The thickness of a film with (11-20) faces at which Ti2CN (R-3m) reaches a target work function

For Ti2CN (R-3m), we search for the thickness of a film with (11-20) faces at which the work function equals 3.85 eV within 0.02 eV. All runs use r2SCAN in VASP 6.6.1. Only 4.5, 6, 7.5 and 9 Å are available as settings for the runs.

We start at 7.5 Å and obtain 3.58 eV. Since the value is too low and the direction unknown, we add a run at 6 Å. It returns 3.59 eV. Still short of the target, we step further to 4.5 Å, which returns 3.85 eV. With this run the target 3.85 eV is met within the tolerance. The search is complete after three runs.

Here are all the runs from the steps above, listed in the order in which they run.

```
thickness (Å),work function (eV)
7.5,3.58
6,3.59
4.5,3.85
```